## Searching crystals of space group I-42d for a target minimum optical phonon frequency

Which of these 9 crystals of space group I-42d reaches a minimum optical phonon frequency of 93 cm⁻¹, to within 2 cm⁻¹? To find out, we run PBEsol calculations in the unnamed plane-wave code, one crystal after another.

Each candidate's mean nearest-neighbour distance is known from previous calculations and is listed below.

| candidate | mean nearest-neighbour distance (Å) |
|---|---|
| CdSiP2 | 2.33 |
| GaAlAs2 | 2.45 |
| ZnBeTe2 | 2.48 |
| MgGeSb2 | 2.69 |
| CdPbAs2 | 2.65 |
| ZnSiAs2 | 2.38 |
| ZnGeP2 | 2.34 |
| Cd2TeSe | 2.68 |
| InAgSe2 | 2.61 |

Earlier results for crystals of space group I-42d show that those with a larger mean nearest-neighbour distance mostly have a lower minimum optical phonon frequency. This guides which candidate to try next.

For MgGeSb2, the first candidate, we get 37 cm⁻¹.

Since we fell short, the next choice is ZnGeP2, with a smaller mean nearest-neighbour distance of 2.34 Å. Its result is 93 cm⁻¹.

This crystal meets the target within the tolerance. The search took two runs in total.